## Which biaxial strain in the (0001) plane puts the density of VPt4Ge (P-6m2) where we want it

At what biaxial strain in the (0001) plane does VPt4Ge (P-6m2) reach a density of 16.53 g/cm³, to within 0.05 g/cm³? Calculations with PBEsol in Quantum ESPRESSO 7.5 can settle this. For this one, runs can be done at -2.4, -1.2, 0, +1.2 and +2.4 % and nowhere in between.

I started at 0 %, which gives 16.89 g/cm³. At this point the result is too high. The physics helps here: stretching a crystal usually lowers its density. So +1.2 % is the sensible next step, and it returns 16.67 g/cm³. Fitting a straight line to the last two runs suggests +2.0 %. The closest setting on offer is +2.4 %, and the result is 16.43 g/cm³. Between +1.2 % and +2.4 % the result passes through 16.53 g/cm³, yet both land outside the tolerance. There is no setting in between to try. Of the two, +2.4 % comes closer, giving 16.43 g/cm³. Interpolating linearly, the target would be reached at roughly +1.9 %.